Finding the biaxial strain in the (001) plane at which BaSrTi2O6 (P4mm) reaches a given mean nearest-neighbour distance

The question is at which biaxial strain in the (001) plane the mean nearest-neighbour distance of BaSrTi2O6 (P4mm) reaches 2.1423 Å, within 0.0040 Å. I answered it with rSCAN calculations in VASP 6.6.1. The available settings for runs are -1.5, 0, +1.5 and +3 %, and no others.

Starting at 0 % gives 2.0925 Å. The value so far is too low. Since stretching a crystal usually moves its atoms apart, the next run was +1.5 %, which gave 2.1207 Å. The linear estimate from the last two runs is about +2.6 %. The closest setting available is +3 %, giving 2.1440 Å. That is close enough to 2.1423 Å, so no further runs are needed.